At what share of Si replaced by Sn does the lattice parameter a of Si3GeO8 (P2/m) reach 4.675 Å, within 0.020 Å? This is determined by calculations with rigid-ion Morse in LAMMPS. Calculations are possible at 0, 33.3, 66.7 and 100 % and at no other settings.

The first run, at 0 %, gives 4.303 Å. Since the first run was made at an extreme setting and returned a value that was too low, the search can continue in one direction only. The next run used 33.3 % and gave 4.401 Å. Moving in the same direction, the next run is made at 100 %, since the last step fell short. The result is 4.664 Å. The result lies within the tolerance of the target value, so the search is complete after three runs.